We sought the pressure at which the band gap of MgTe (P4_2/mnm) reaches 2.227 eV, within 0.007 eV, using optB88-vdW calculations in CP2K. Within this study, runs can be made at 0, 0.5, 1 and 1.5 GPa and at no other setting.

At 0 GPa, the initial calculation yields 2.080 eV. 0.5 GPa was tried next, because the first run, made at the end of the range of settings, gave a value that was too low and left candidates on one side only. It gave 2.120 eV. From a straight line through the two most recent points, the target lies at roughly 1.84 GPa. At 1.5 GPa, the closest setting available, we obtain 2.226 eV. Since this result is within the tolerance, no further runs were needed. In total, the search took three runs.